At what biaxial strain in the (0001) plane does ZnHgSeS (R3m) have an in-plane stress of 0.5 GPa, within 0.1 GPa? Calculations with PBEsol in VASP 6.6.1 answer this. Calculations are available only at the following settings: -1, -0.5, +0.5 and +1 %.

At -0.5 %, the starting point, the result is -0.5 GPa. Given that more stretching needs more tensile stress, and that the present result is too low, the search continues with +1 %. The value there is 1.0 GPa. On a straight line through the previous two results the target falls at about +0.50 %. Running at +0.5 %, the nearest setting, gives 0.5 GPa. Here the result is close enough to 0.5 GPa to fall within the tolerance, which ends the search.